## A target volume per atom and where to find it among crystals that contain nickel

Among 11 crystals that contain nickel, one is sought whose volume per atom is 12.27 Å³ within 0.20 Å³. Calculations with PET-OMat-S in UPET are run on one candidate after another.

Already known for all candidates is the mean atomic mass, listed below.

| candidate | structure | mean atomic mass (u) |
|---|---|---|
| Ni2Cu3AgSn2 | Pmm2 | 81.66 |
| FeNi2W7 | Amm2 | 146.01 |
| Ni4BiAs3P4 | P1 | 66.03 |
| AlNi2SbO6 | R3 | 36.21 |
| MnCo2Ni | Pmm2 | 57.87 |
| Hf2NiRu | P4/mmm | 129.19 |
| BaHfNiO4 | I4mm | 62.64 |
| Ni4BC | I422 | 42.93 |
| Mn4Al4CoNi3Si4 | P-43m | 42.19 |
| Ta3NiC4 | Immm | 81.20 |
| CoNiRu2Si8 | P2/m | 45.37 |

For crystals that contain nickel, the mean atomic mass and the volume per atom have mostly risen together in earlier results. So we pick candidates with that in mind. First up is BaHfNiO4, with a volume per atom of 13.55 Å³. The result is too high. We move to Ni4BC, whose mean atomic mass is lower at 42.93 u, and get 8.71 Å³. The linear estimate is a mean atomic mass of about 57.43 u. MnCo2Ni, whose mean atomic mass is 57.87 u, comes nearest and gives 11.04 Å³. The search stops here without a match. Going by the results so far and the rule behind the search, the crystal we want should have a mean atomic mass between 57.87 u and 62.64 u, but none of the untried candidates falls in that range. The closest result was for MnCo2Ni, at 11.04 Å³.